CoNiSb6 (C2/m): finding the biaxial strain in the (001) plane that gives the wanted volume per atom

The question here is which biaxial strain in the (001) plane gives CoNiSb6 (C2/m) a volume per atom of 24.5 Å³, within 0.1 Å³. I calculated it with PET-OMat-S in UPET. Runs are possible at -2, -1, 0, +1 and +2 % and at no other settings.

Starting at +2 %, I get 24.8 Å³.
The result so far is too high. Since stretching a crystal usually gives it more volume, I moved to +1 %, which gives 24.5 Å³.
This meets the target of 24.5 Å³ within the tolerance, and I stopped after two runs.